This section reports on a search for the biaxial strain in the (0001) plane at which AlGaO3 (R3m) attains a density of 4.94 g/cm³, with a tolerance of 0.01 g/cm³. All runs use MACE-MPA-0 in MACE 0.3.16. The available settings are limited to -2, -1, 0, +1 and +2 %, and calculations at intermediate values are not possible.

The initial run was made at 0 % and produced 4.83 g/cm³.

It is established that stretching a crystal usually lowers its density. Given that the value so far is too low, the next setting to examine is -1 %, and its result is 4.90 g/cm³.

A linear estimate from the last two results places the target at about -1.6 %. The run was made at -2 %, the closest setting available, and yielded 4.96 g/cm³.

Although the target of 4.94 g/cm³ lies between the results of the neighbouring settings -2 % and -1 %, neither result is within the tolerance, and the search concludes here. The closest is -2 %, with 4.96 g/cm³. A linear estimate between the two results puts the target near -1.7 %.